**Biaxial strain in the (0001) plane and the mean nearest-neighbour distance of Cr2Se3 (R-3)**

Calculations with PBEsol in SIESTA were run to find the biaxial strain in the (0001) plane that brings the mean nearest-neighbour distance of Cr2Se3 (R-3) to 2.485 Å, within 0.001 Å. Calculations can only be run at -3, -2, -1 and 0 %.

At 0 %, the first run gives 2.499 Å. Because stretching a crystal usually moves its atoms apart, a value that is too high calls for a move toward -2 %. The run there gives 2.485 Å. That is close enough to 2.485 Å, so the search stops after two runs.